Question: which of the 8 films that contain nitrogen reaches a minimum direct gap of 2.30 eV, within 0.03 eV? It is answered by calculating one candidate at a time with PBE in VASP. Earlier calculations give the following values of mean nearest-neighbour distance for the candidates.

```
candidate,crystal structure,film,mean nearest-neighbour distance (Å)
AlNO4(100),I-4,6.9 Å,1.411
Al5Ga3B2N10(11-20),–,"8 Å, B at the surface",1.736
HfGeN2O(010),Cc,6.2 Å,1.827
Ti2N2O(010),Cmc2_1,9.1 Å,1.825
YSc3Al2In3N9(010),–,"7 Å, Al at the surface",2.177
AlGaB2N4(11-20),P3m1,5.8 Å,1.556
Al5B5Sb2N8(11-20),–,"7 Å, Sb at the surface",1.687
ScAlGaN3(010),Imm2,8.8 Å,2.087
```

Since earlier results for films that contain nitrogen mostly pair a larger mean nearest-neighbour distance with a smaller minimum direct gap, this trend directs the search.

Candidate one, YSc3Al2In3N9(010), has a minimum direct gap of 0.97 eV. To bring the value up, AlGaB2N4(11-20) is taken next, since its mean nearest-neighbour distance is smaller (1.556 Å). The result is 2.02 eV. Below the target: a smaller mean nearest-neighbour distance is needed, and AlNO4(100), at 1.411 Å, gives 2.30 eV. The search therefore ends here, after three runs, with the crystal that reaches 2.30 eV.